For KClO4 (F-43m), the pressure is adjusted until the density comes to 2.545 g/cm³, within 0.020 g/cm³. The density is calculated with SevenNet-0+D3(BJ) in SevenNet. Runs are available only at 0, 1.5, 3 and 4.5 GPa.

The first setting is 3 GPa. It gives 2.447 g/cm³. So far the result is too low. Because pressure raises the density, the search moved to 4.5 GPa. That run gave 2.534 g/cm³. The target of 2.545 g/cm³ is reached within the tolerance. The search ends here after two runs.